At which pressure does the volume per atom of ZrO2 (fluorite) reach 11.17 Å³? We allow a tolerance of 0.02 Å³ and find the answer with PET-OMat-S calculations in UPET 0.3.1. It helps to know from the start that runs are possible only at 0, 3, 6 and 9 GPa and at no setting in between.

As a starting point we choose 6 GPa, and the calculation gives 10.90 Å³. Let us use what we know from physics. The current value is too low, and pressure lowers the volume per atom. That points us toward 3 GPa, and the calculation gives 11.03 Å³.

If we draw a straight line through the last two results, it meets the target at roughly -0.2 GPa. We take the closest available setting, 0 GPa, and get 11.17 Å³. Because this is within the tolerance, the search is finished after three runs.